### Picking a crystal from crystals of space group P3m1 that contain oxygen by its minimum direct gap

Goal: find which of 11 crystals of space group P3m1 that contain oxygen comes to a minimum direct gap of 2.226 eV, within 0.200 eV. I ran r2SCAN+rVV10 in VASP 6.6.1, one candidate after another. Structure relaxation was done earlier with r2SCAN, and I kept those structures here. The table below lists the mean atomic mass of each candidate, which was already known.

```json
[
  {"candidate": "HfSi3O8", "mean atomic mass (u)": 33},
  {"candidate": "MgZnO2", "mean atomic mass (u)": 30},
  {"candidate": "ZnCdO2", "mean atomic mass (u)": 52},
  {"candidate": "ZrHfTiO6", "mean atomic mass (u)": 46},
  {"candidate": "HfSi2GeO8", "mean atomic mass (u)": 36},
  {"candidate": "CaZn2CdO4", "mean atomic mass (u)": 43},
  {"candidate": "MgZn2CdO4", "mean atomic mass (u)": 41},
  {"candidate": "ZrSi3O8", "mean atomic mass (u)": 25},
  {"candidate": "Si2GePbO8", "mean atomic mass (u)": 39},
  {"candidate": "Zr2HfPb3O9", "mean atomic mass (u)": 75},
  {"candidate": "TiSi3O8", "mean atomic mass (u)": 22}
]
```

For crystals of space group P3m1 that contain oxygen, earlier results point to a pattern: a higher mean atomic mass usually comes with a smaller minimum direct gap. That is what I went by here.

First candidate: ZnCdO2, with 0.351 eV.

Below the target, so I went to a lower mean atomic mass. HfSi2GeO8 (36 u) gives 4.639 eV.

From a linear estimate over the last two runs, the mean atomic mass should be about 45 u. The closest remaining candidate is ZrHfTiO6 at 46 u, which gives 2.367 eV.

This is the crystal I was looking for, so the search ends here.